The task is to find which of 9 films with (110) faces has an electron affinity of 1.71 eV, within 0.10 eV. We shall calculate the electron affinity with PBE+rVV10L in VASP, taking one candidate after another. A separate method, PBE, was used to relax the crystal structures before these calculations were run.

The table below lists the band gap of each candidate, taken from earlier calculations.

| candidate | crystal structure | film | band gap (eV) |
|---|---|---|---|
| SiGe(110) | zinc blende | 15.8 Å, H-capped | 0.9 |
| BaSrO2(110) | P4/mmm | 10.9 Å | 1.8 |
| K2IBr(110) | P4/mmm | 11.9 Å | 3.2 |
| GaSb(110) | zinc blende | 8.8 Å | 0.5 |
| NaLaO2(110) | I4_1/amd | 5.1 Å | 1.1 |
| BAs(110) | zinc blende | 20.4 Å | 0.3 |
| KNaCl2(110) | – | 8 Å, K at the surface | 4.3 |
| CsI(110) | CsCl type | 6.6 Å | 3.3 |
| Ge2N2O(110) | Imm2 | 11.8 Å | 1.7 |

In earlier results for films with (110) faces, the band gap and the electron affinity mostly move in opposite directions, with a larger band gap going with a smaller electron affinity. This tells us which candidate to pick.

We start with KNaCl2(110), whose electron affinity comes out as 1.33 eV. We are below the target, so we go to CsI(110), whose band gap is smaller at 3.3 eV. This gives 1.70 eV. This lies within the tolerance, so we have found our crystal after two runs.